Finding the biaxial strain in the (001) plane at which NaAgO (half-Heusler) reaches a target strain normal to the plane

This section determines which biaxial strain in the (001) plane brings the strain normal to the plane of NaAgO (half-Heusler) to -1.03 % within 0.10 %, using PET-MAD-S 1.6 in UPET. Calculations are available only at -2, -1, +1 and +2 %.

At -2 %, the starting point, the value is 1.19 %. So far the value is too high. It is known that a crystal that is stretched in a plane usually gets thinner across it. The next run accordingly used +1 % and obtained -0.53 %. A straight line through the previous two results crosses the target at about +1.9 %. Taking the nearest available setting, +2 %, yields -1.01 %. This meets the target -1.03 % within the tolerance, and no further run is needed.

Every run mentioned above appears in the following table, ordered as the runs were carried out.

| strain (%) | normal strain (%) |
|---|---|
| -2 | 1.19 |
| 1 | -0.53 |
| 2 | -1.01 |